Question: which of 8 crystals of space group P4/mmm has a maximum zone-centre phonon frequency without LO shift of 592.6 cm⁻¹, within 20.0 cm⁻¹? The maximum zone-centre phonon frequency without LO shift is calculated with PBE in GPAW 26.7.0, one candidate at a time. Known volume per atom, taken from earlier calculations, per candidate:

```
candidate	volume per atom (Å³)
CoNiSi4	13.06
TiNbC2	10.74
TaNbC2	11.21
TiVC2	9.59
TaVC2	10.30
AlCu3	12.64
TiTaC2	10.75
AlGa	17.55
```

For crystals of space group P4/mmm, earlier results indicate that the maximum zone-centre phonon frequency without LO shift is mostly lower where the volume per atom is larger. The search uses this to decide which candidate to try.

AlGa is calculated first. It gives 235.2 cm⁻¹. The result is below the target. CoNiSi4 has a smaller volume per atom (13.06 Å³) and is tried next. It gives 410.6 cm⁻¹. That is too low. So the next candidate has a smaller volume per atom: TaVC2, with 10.30 Å³. It gives 675.6 cm⁻¹. The last two results, joined by a straight line, point to a volume per atom of about 11.16 Å³. TaNbC2, at 11.21 Å³, is the closest left. It gives 602.6 cm⁻¹. This is the crystal searched for. The search ends.